At which pressure does the mean nearest-neighbour distance of LaInPd2 (P6_3/mmc) reach 2.860 Å, within 0.003 Å? We answer this with PET-OMat-S calculations in UPET. The choice of settings is limited to 0, 2, 4 and 8 GPa.

A first run at 8 GPa returns 2.819 Å. So far the result is too low. We know that pressure usually brings the atoms closer together. This points to 4 GPa as the next setting, which gives 2.846 Å.

Fitting a straight line to the last two results puts the target near 1.9 GPa. The run at 2 GPa, the nearest setting, gives 2.861 Å. This falls within the tolerance. The search is complete after three runs.